I looked for the biaxial strain in the (001) plane at which the mean nearest-neighbour distance of Mg3Zn3Se5S (Cm) comes to 2.441 Å, within 0.001 Å, using LDA in SIESTA 5.4.2. Settings other than 0, +0.75, +1.5 and +2.25 % cannot be run.

The first run, at 0 %, gives 2.433 Å. The value so far is too low. Since stretching a crystal usually moves its atoms apart, the next run was +1.5 %, which gave 2.448 Å. A straight line through the last two runs reaches the target at about +0.80 %. The nearest available setting is +0.75 %, which gives 2.441 Å. The result is within the tolerance. The search is finished after three runs.